The question is which biaxial strain in the (001) plane gives Ce2GaSb4As (I4mm) a volume per atom of 23.361 Å³, within 0.040 Å³. It was answered by calculations with PBEsol in VASP. Bear in mind that we can only look at -3.6, -2.4, -1.2 and 0 %, since those are the settings for which runs can be done here.

The search begins at 0 %, which gives 23.657 Å³. The value so far is too high. Since stretching a crystal usually gives it more volume, the next setting to try is -2.4 %, which gives 23.128 Å³. From the last two runs, a linear estimate places the target at about -1.3 %. At -1.2 %, the closest available setting, the result is 23.375 Å³. The search is finished: the result lies within the tolerance, reached in three runs.